Search over share of Cl replaced by F for a target mean nearest-neighbour distance of RbCl (rock salt)

The aim is a mean nearest-neighbour distance of 3.03 Å for RbCl (rock salt), within 0.02 Å, and the share of Cl replaced by F needed for it is determined by calculation (PBEsol, Quantum ESPRESSO). The choice of setting is confined to 0, 25, 50, 75 and 100 %, as runs cannot be performed anywhere else.

A first run was made at 50 %, giving 3.10 Å. A second run at 0 % was needed, because the value was too high and one run alone gives no direction. It yielded 3.27 Å. According to a straight line through the last two points, the target lies at about 71 %. A run at the nearest setting, 75 %, yielded 2.98 Å. No available setting meets the tolerance. The results for the neighbouring settings 50 % and 75 % enclose the target of 3.03 Å, and the closer of the two is obtained with 75 %, at 2.98 Å. Linear interpolation between them places the target at about 65 %.